# Screening crystals that contain cadmium for a target band gap

Goal: a band gap of 1.3 eV, within 0.1 eV, among 11 crystals that contain cadmium. Method rSCAN, program VASP 6.6.1, one crystal per run. Relaxation was done separately, with r2SCAN.

Table of candidates with mean atomic mass, known in advance:

```
candidate           mean atomic mass (u)
ZnCdSe2 (Pmn2_1)                    83.9
CdPbSeS (P4/mmm)                   107.7
Cd2HgTe3 (Pm)                      134.7
CdCu2SnSe4 (I-42m)                  84.3
In2CdSeS3 (P1)                      73.9
ZnCdGe4O10 (Amm2)                   39.3
CdZnS2 (Pmn2_1)                     60.5
Cd6Se5S (Cm)                        91.8
AlCd2AgSe4 (I-42m)                  84.4
MnAlCdAgO4 (I-4)                    45.8
GaCd2AgSe4 (I-42m)                  89.8
```

Previous results for crystals that contain cadmium: higher mean atomic mass, mostly smaller band gap. Used to order the candidates.

GaCd2AgSe4 first. Result 0.8 eV.

Below target, so lower mean atomic mass next: In2CdSeS3, mean atomic mass 73.9 u, gives 1.8 eV.

Estimate by straight line: mean atomic mass ≈ 81.8 u. Next ZnCdSe2 (83.9 u): 1.3 eV.

This crystal fits. No further candidates checked.